A target maximum atomic spin moment among crystals that contain nickel

We're looking through 12 crystals that contain nickel for a maximum atomic spin moment of 3.455 μB, with a tolerance of 0.070 μB. The maximum atomic spin moment of each candidate is calculated with RPBE in SIESTA 5.4.2 as we go. One thing to keep in mind is that the structures were relaxed beforehand with a different method, PBE.

From earlier calculations we already know the density of states near the Fermi level of each candidate:

| candidate | structure | DOS within 0.2 eV of the Fermi level (states/eV per atom) |
|---|---|---|
| FeNi3CuPt3 | P-4m2 | 0.8 |
| Fe2CoNi | R3m | 1.1 |
| MnFeNi6 | P4/mmm | 0.7 |
| FeNi | Cccm | 0.9 |
| FeCo2Ni2 | I4/mmm | 1.1 |
| TaCo2Ni | Pmm2 | 0.8 |
| Ga2Fe3Co3Ni2 | P4mm | 0.7 |
| Fe2NiPt | P2/m | 0.9 |
| FeCo2Ni | Pmm2 | 0.8 |
| Co2NiMo | Pmm2 | 1.2 |
| FeNi | P4/mmm | 1.2 |
| NiPt | P4/mmm | 1.5 |

Going by earlier results for crystals that contain nickel, those whose density of states near the Fermi level is higher mostly have a maximum atomic spin moment that is smaller. That steers the next pick.

Starting with FeNi (Cccm), we get a maximum atomic spin moment of 2.664 μB. This undershoots. The search turns to MnFeNi6, whose density of states near the Fermi level is lower at 0.7 states/eV per atom. The result is 3.456 μB. That matches 3.455 μB, so the search ends here after two runs.